The mean nearest-neighbour distance of Al2In2SbP3 (Amm2) is to reach 2.4677 Å, within 0.0040 Å, by choice of the share of P replaced by As. Runs use r2SCAN in VASP. The available settings are limited to 0, 33.3, 66.7 and 100 %.

The first run, at 66.7 %, gives 2.5083 Å. Too high, with no direction known from one run. A second run at 100 % yields 2.5462 Å. By a straight line through the last two runs, the target lies near 31 %. At 33.3 %, the nearest available setting, the result is 2.4843 Å. The last two runs, joined by a straight line, put the target at about 15 %. The run at 0 %, nearest available, gives 2.4694 Å. That is close enough to the target, so the search stops here.